The question is which of 11 crystals that contain aluminium reaches a formation energy of -0.379 eV/atom, with a tolerance of 0.050 eV/atom. Candidates are calculated individually with PBE in VASP. The volume per atom of each candidate is known from earlier calculations and is listed below.

```
candidate   structure  volume per atom (Å³)
Al3GaSe6           R3                 21.36
LaAl3Pt          I4mm                 20.59
Al3GaSb4        P-43m                 30.20
Al5InSb6         P31m                 31.15
AlIn2AsP2        Imm2                 25.35
Ca2NbAlO6      P4/mmm                 11.81
Al4NiPtRu2       R-3m                 13.37
GaAl3N4            Cm                 10.91
Al3Ag2           C2/m                 17.22
ZnAl2PbO6       P-6m2                 11.95
HfMnAl           Amm2                 15.94
```

Earlier results for crystals that contain aluminium show that those with a larger volume per atom mostly have a higher formation energy. This guides the choice of the next candidate.

The first calculation, for Al3Ag2, yields a formation energy of -0.007 eV/atom. The result is too high, so the next candidate has a smaller volume per atom: Al4NiPtRu2, at 13.37 Å³. It gives -0.775 eV/atom. Fitting a straight line to the last two points gives a target volume per atom near 15.36 Å³. HfMnAl, with 15.94 Å³, is the nearest candidate left and gives -0.353 eV/atom. This crystal is the one that was looked for, and the search ends here.